The goal is to find the strain along [111] under uniaxial stress at which the mean nearest-neighbour distance for Ge (diamond) comes to 2.4603 Å, within 0.0010 Å. I ran PBEsol calculations in Quantum ESPRESSO 7.5 at several settings. Only -1.6, -0.8, 0, +0.8 and +1.6 % are available as settings for the runs, so intermediate values can't be checked directly.

The first setting tried is +0.8 %, which gives 2.4581 Å.

The value so far is too low. Since stretching a crystal usually moves its atoms apart, the next setting to try is +1.6 %, which gave 2.4606 Å.

The search ends at +1.6 %, with 2.4606 Å against 2.4603 Å, after two runs in total.

Interpolated between the runs, the setting for exactly 2.4603 Å is about +1.504 %.